# Finding the thickness of a film with (11-20) faces that gives MgHgTeSe (R3m) a chosen band gap

The question is which thickness of a film with (11-20) faces brings the band gap of MgHgTeSe (R3m) to 1.002 eV, within 0.040 eV. Calculations with PBEsol in VASP answer it. The available settings are 4.4, 6.7, 8.9 and 11.1 Å. No others can be run.

Starting at 6.7 Å yields 1.376 eV.

The value is too high, and one run gives no direction. So the next run is at 11.1 Å. It gives 0.998 eV. The value falls inside the tolerance. The search took two runs in all.